## Choosing among crystals that contain germanium to match a set bulk modulus

Which of 11 crystals that contain germanium has a bulk modulus of 112.10 GPa, to within 2.00 GPa? Calculations with PET-MAD-S 1.6 in UPET, one candidate at a time, answer this.

Earlier calculations give the following volumes per atom for the candidates.

```
candidate          volume per atom (Å³)
Si2Ge3Sn (Cc)                    23.552
Si3Ge4Sn3 (Cm)                   25.466
MgZr4GeC2 (P-6m2)                17.842
SiGe (R3)                        19.419
Ge3SnPb4 (R3m)                   33.722
HfSiGe2O8 (Cmm2)                  9.716
Zr2Ge2PCl (P4mm)                 18.357
Si11Ge (Cm)                      20.365
ZrTiSi2Ge2 (C2)                  16.259
Si8Ge6SnPb5 (Pm)                 26.733
Si14GeSn (Amm2)                  21.111
```

For crystals that contain germanium, previous results suggest that the bulk modulus is usually lower when the volume per atom is larger. This steers the search.

The first candidate is Si2Ge3Sn, and its bulk modulus comes out as 67.55 GPa. Too low, then, so we look for a smaller volume per atom and pick Zr2Ge2PCl (18.357 Å³). The result is 111.48 GPa. This is the crystal we were looking for, so the search ends here.